# Tuning the volume per atom of Si5Sn (P3m1) by biaxial strain in the (0001) plane

The aim was to find the biaxial strain in the (0001) plane at which the volume per atom of Si5Sn (P3m1) reached 22.192 Å³, within 0.030 Å³. This was done with PET-MAD-S 1.6 calculations in UPET 0.3.1. Runs were possible at -1, -0.5, 0, +0.5 and +1 % and at no intermediate or further settings.

Starting at −1 %, the first result was 22.020 Å³. At this stage the result was too low. It is known that stretching a crystal usually gives it more volume, so the search moved to 0 %. There the value was 22.359 Å³.

Drawing a straight line through the last two results placed the target near −0.49 %. The closest setting available was −0.5 %, and it gave 22.189 Å³. The result lay within the tolerance of the target, so the search for 22.192 Å³ was complete after three runs.